Search among silicon-doped crystals for a set maximum gap near the Fermi level

Which of 8 silicon-doped crystals has a maximum gap near the Fermi level of 0.483 eV, within 0.030 eV? We calculate the maximum gap near the Fermi level one candidate at a time with r2SCAN in the unnamed plane-wave code.

For each candidate, the distance to the site's neighbours is known from earlier calculations and is shown below.

| candidate | crystal structure | defect | mean distance to neighbours (Å) |
|---|---|---|---|
| CuIrGeS4 | Imma | Si-doped, cell of 28 atoms | 2.3385 |
| Al2Ga5Sb7 | Imm2 | Si-doped, cell of 28 atoms | 2.6413 |
| HgP4 | P2_1/c | Si-doped, cell of 30 atoms | 2.2507 |
| ScAlN2 | Cm | Si-doped, cell of 36 atoms | 2.0067 |
| AuPS4 | I-4 | Si-doped, cell of 24 atoms | 2.1528 |
| InCdSbTe | R3m | Si-doped, cell of 28 atoms | 2.5838 |
| Na3InP2O8 | C2/m | Si-doped, cell of 56 atoms | 1.6260 |
| AlGa2In3N6 | Cm | Si-doped, cell of 36 atoms | 1.7976 |

Earlier results for silicon-doped crystals show that those with a larger distance to the site's neighbours mostly have a smaller maximum gap near the Fermi level. This guides the choice of candidates.

The first candidate is Si-doped InCdSbTe, and its maximum gap near the Fermi level comes out as 0.548 eV. Too high. The next choice is Si-doped Al2Ga5Sb7, whose distance to the site's neighbours of 2.6413 Å is larger, and its result is 0.494 eV. This is within the tolerance, so this crystal is the one sought.